## A search through crystals that contain aluminium for a given transverse speed of sound

One of 11 crystals that contain aluminium is wanted with a transverse speed of sound of 3.521 km/s, within 0.070 km/s. Candidates are calculated one at a time with SevenNet-0, using SevenNet.

For every candidate, the mean nearest-neighbour distance is known from previous calculations, as the following table shows.

```
candidate    structure  mean nearest-neighbour distance (Å)
Al4AgRhRu2        R-3m                                2.560
ScAlIn2O6        P-6m2                                2.023
Al2In4Sb5P        P3m1                                2.723
ZrAlW2C4          C2/m                                2.156
Al3CoIr2          C2/m                                2.534
Al2CoPt         P4/mmm                                2.538
ScAlGaInO6          Cm                                1.916
Al6SbAsP4           Cm                                2.402
TiAl8CoCu2        P422                                2.505
MgAlGa3CdO8        R3m                                1.990
Al3GaIn2P6        P31m                                2.409
```

Earlier results for crystals that contain aluminium offer a useful guide: among them, a larger mean nearest-neighbour distance mostly goes with a lower transverse speed of sound. That pattern shapes the choice of which candidate to try.

1. The search starts with Al6SbAsP4, which gives 3.351 km/s.
2. Being too low, the result points towards a smaller mean nearest-neighbour distance, so ZrAlW2C4 is tried next. Its mean nearest-neighbour distance is 2.156 Å, and it yields 1.879 km/s.
3. The result for ZrAlW2C4 does not follow the rule of thumb and ends up further from the target. Clearly the mean nearest-neighbour distance is not everything, and the search proceeds. Being too low, the result points towards a smaller mean nearest-neighbour distance, so ScAlGaInO6 is tried next. Its mean nearest-neighbour distance is 1.916 Å, and it yields 3.498 km/s.

That falls inside the tolerance, so this is the crystal the search set out to find.